For 10 films with (11-20) faces that contain tellurium, the question is which one has an electron affinity of 3.94 eV, give or take 0.03 eV. The electron affinity of each candidate is calculated in turn with SCAN in VASP. For the crystal structures, a prior relaxation with r2SCAN was used.

The table below lists the band gap of each candidate, taken from earlier calculations.

| candidate | crystal structure | film | band gap (eV) |
|---|---|---|---|
| ZnHgTeSe(11-20) | P3m1 | 6.5 Å | 1.531 |
| CdPb4Te4S(11-20) | R3m | 8.8 Å | 1.181 |
| CdTe(11-20) | wurtzite | 13.8 Å | 1.621 |
| Cd2HgTeS2(11-20) | P3m1 | 8.6 Å | 1.406 |
| Zn2TeS(11-20) | R3m | 6.1 Å | 2.162 |
| MgCdTe2(11-20) | R3m | 11.4 Å | 2.112 |
| MgZn2Te3(11-20) | P3m1 | 8.7 Å | 2.378 |
| Cd2HgTe2Se(11-20) | P3m1 | 6.8 Å | 1.224 |
| Cd2TeSe(11-20) | P3m1 | 6.7 Å | 1.987 |
| Hg3TeS2(11-20) | P3m1 | 8.8 Å | 0.841 |

For films with (11-20) faces that contain tellurium, earlier results suggest that the electron affinity is mostly smaller where the band gap is larger. Candidates are chosen with this in mind.

Starting with Zn2TeS(11-20), the calculation gives 3.58 eV.

With the result too low, CdTe(11-20) follows, having a smaller band gap of 1.621 eV. It gives 3.93 eV.

That makes it the crystal sought, and the search stops after two runs.